Among 10 crystals of space group P6_3/mmc, the aim is a formation energy of -2.93 eV/atom within 0.07 eV/atom. Candidates are calculated one after another with MACE-MPA-0+D3(BJ) in MACE. Earlier calculations give the following values of mean nearest-neighbour distance for the candidates.

| candidate | mean nearest-neighbour distance (Å) |
|---|---|
| KLiSe2 | 2.7954 |
| SiO2 | 1.6112 |
| InSe | 2.6596 |
| InS | 2.5325 |
| InTe | 2.8140 |
| YAuO2 | 2.0924 |
| InCuO2 | 1.9350 |
| KLiS2 | 2.5641 |
| NaAgCO3 | 1.6968 |
| GaInO3 | 2.0041 |

For crystals of space group P6_3/mmc, earlier results point to a trend: a larger mean nearest-neighbour distance mostly comes with a higher formation energy. The choice of candidates follows it.

For GaInO3, the first candidate, the result is -1.96 eV/atom.

The next candidate, SiO2, has a smaller mean nearest-neighbour distance (1.6112 Å), as the last result was too high. It gives -2.96 eV/atom.

Since the result falls within the tolerance of the target, this crystal is the answer and the search ends.